Among 14 crystals that contain indium, we look for one with an effective hole mass within 0.050 mₑ of 0.578 mₑ. Calculations with LDA in Quantum ESPRESSO are run for one candidate at a time. For each candidate the band gap is already known from earlier calculations:

```
candidate	structure	band gap (eV)
ScGa2InO6	P-3m1	2.37
Al3InP4	R3m	1.02
In2CdS4	I-4	1.31
Rb2In2Br3F3	R3m	2.26
VInPb2O6	Amm2	2.13
AlInAsP	P3m1	0.80
Sc3AlIn2N6	C2/m	0.85
AlInHgSe4	I-4	0.81
AlIn6P7	I-4m2	0.80
Al4GaInP6	P3m1	0.99
AlIn3B2N6	P31m	0.92
Sc2InN3	I4/mmm	0.33
AlGaIn4N6	P3m1	0.40
Al3InAs4	R3m	0.94
```

For crystals that contain indium, earlier results show that band gap and effective hole mass mostly rise together: a larger band gap usually means a larger effective hole mass. The choice follows from this.

The search starts with Sc3AlIn2N6, which gives 0.323 mₑ.

Since the value is too low, we choose Al3InP4, whose band gap is larger, at 1.02 eV. Its result is 0.329 mₑ.

The result is below the target. We therefore turn to a crystal with a larger band gap, namely In2CdS4 (1.31 eV), and obtain 0.338 mₑ.

Too low. A larger band gap should help, so the next candidate is VInPb2O6, with a band gap of 2.13 eV. It gives 0.588 mₑ.

Its value matches the target of 0.578 mₑ within the tolerance, and the search stops after four runs.